# A search among crystals that contain carbon for a given effective electron mass

The goal is an effective electron mass of 1.3 mₑ, within 0.1 mₑ. We test 15 crystals that contain carbon one by one, using PBE in CP2K.

The band gap of the candidates, from earlier calculations, is listed below.

```
candidate  structure  band gap (eV)
SiSn3C4        P-43m          1.842
TaGaC2           R3m          0.590
Si7GeC8          R3m          1.882
Si5GeC6         P31m          2.582
TiSiC2           R3m          1.283
MgCdC2S6         R-3          0.861
SnC3O8            C2          2.415
CO2           P6_222          6.027
SiSnCO6           P2          2.378
K2CO3           C2/c          3.794
SnC7           P-43m          1.628
Si6PbC7        I-4m2          0.878
SiPbC2           R3m          0.683
TaBC2         P6_3mc          0.308
Si2GeCO8          P3          3.889
```

Among crystals that contain carbon, those with a larger band gap mostly have a larger effective electron mass, according to earlier results. The search uses this trend.

For TaGaC2, the first candidate, the effective electron mass is 0.4 mₑ.

Since this is too low, a crystal with a larger band gap is taken next: Si2GeCO8, with a band gap of 3.889 eV, which gives 0.8 mₑ.

Below the target, the search moves to a larger band gap and takes CO2 (6.027 eV). This gives 1.3 mₑ.

This crystal is the one sought, and the search stops.